The aim is to identify, among 12 yttrium vacancies, a crystal whose defect formation energy is 8.253 eV to within 0.200 eV. Candidates are calculated one after another with PBE using VASP.

Earlier calculations give the following values of maximum shift of a host atom for the candidates.

```
candidate,crystal structure,defect,max. shift of a host atom (Å)
YSc2InN4,Pmm2,"Y vacancy, cell of 31 atoms",0.234
YAl2GaN4,P-42m,"Y vacancy, cell of 31 atoms",0.064
YNbC2,R-3m,"Y vacancy, cell of 27 atoms",0.080
LaYAl2O6,R32,"Y vacancy, cell of 39 atoms",0.235
YAl2N3,P-3m1,"Y vacancy, cell of 23 atoms",0.097
YCu4Au,F-43m,"Y vacancy, cell of 23 atoms",0.057
Y4AsClO4,P2/m,"Y vacancy (site 2 of 2), cell of 29 atoms",0.764
LaY3P4,I4/mmm,"Y vacancy (site 2 of 2), cell of 31 atoms",0.105
YAl2InN4,P-42m,"Y vacancy, cell of 31 atoms",0.145
LaYAlGaO6,R3,"Y vacancy, cell of 39 atoms",0.289
LuY3O6,R3,"Y vacancy (site 3 of 3), cell of 29 atoms",0.328
Y2Sc3InN6,Cm,"Y vacancy (site 1 of 2), cell of 23 atoms",0.170
```

Earlier results for yttrium vacancies show that those with a larger maximum shift of a host atom mostly have a higher defect formation energy. This guides the choice of the next candidate. For the Y vacancy in LaY3P4, the first crystal calculated, the defect formation energy is 7.065 eV. Too low, so the search moves to a larger maximum shift of a host atom. The Y vacancy in Y2Sc3InN6, with 0.170 Å, gives 8.371 eV. This value lies within the tolerance, which identifies the crystal sought. The search stops after two runs.